The question is which pressure brings the lattice parameter c of Ti8CN3 (C222) to 5.751 Å, within 0.005 Å. Calculations with PBEsol in VASP answer it. The set of possible settings is limited to 0, 4, 8 and 12 GPa.

At 0 GPa, the first result is 5.845 Å.

The value so far is too high. It is known that pressure usually shortens the lattice parameters. This points to 8 GPa. The run there gave 5.782 Å.

A straight line through the last two results points to roughly 11.9 GPa. The next run uses 12 GPa, the nearest setting. It yields 5.754 Å.

This is within the tolerance. The search ends.